# Search among crystals that contain oxygen for a target maximum zone-centre phonon frequency without LO shift

Among 13 crystals that contain oxygen, we looked for a maximum zone-centre phonon frequency without LO shift of 783 cm⁻¹ to within 20 cm⁻¹, calculating one candidate at a time with MACE-MPA-0 in MACE 0.3.16. From earlier calculations we had the following values of mean nearest-neighbour distance for the candidates.

```
candidate   structure  mean nearest-neighbour distance (Å)
BaZrAl2O6      P2_1/c                                1.890
WSeO6            P4mm                                1.740
Pb4Sb2O        I4/mmm                                2.776
CoHgPt2O4        P2/m                                1.982
KLaSn2O6         Pmm2                                2.208
Cd4SiSnO8        P2/m                                2.059
La2Tl2Sb2O       Imm2                                2.730
BaCaHg2O4      P4/mmm                                2.369
Ba2NbSnO6        I4/m                                2.251
SrSn2PbO6       Fm-3m                                2.226
Sc2ZrPbO6      Pmn2_1                                2.141
TiAl2PbO6         R32                                1.925
Sc2Ti2O7        Fd-3m                                1.999
```

Earlier results for crystals that contain oxygen showed that those with a larger mean nearest-neighbour distance mostly have a lower maximum zone-centre phonon frequency without LO shift. This guided the choice of candidates.

1. The first candidate was CoHgPt2O4, and its maximum zone-centre phonon frequency without LO shift came out as 546 cm⁻¹.
2. This was too low, so a crystal with a smaller mean nearest-neighbour distance came next: WSeO6, whose mean nearest-neighbour distance is 1.740 Å. It gave 905 cm⁻¹.
3. A straight line through the last two results put the target at a mean nearest-neighbour distance of about 1.822 Å. The nearest remaining candidate was BaZrAl2O6 (1.890 Å), which gave 934 cm⁻¹.
4. This went the wrong way for BaZrAl2O6, contrary to the rule of thumb. Clearly the mean nearest-neighbour distance did not account for everything, and the search continued. Since the result was too high, we chose TiAl2PbO6, with a larger mean nearest-neighbour distance (1.925 Å). Its result was 769 cm⁻¹.

The result was within the tolerance, and the search ended with this crystal.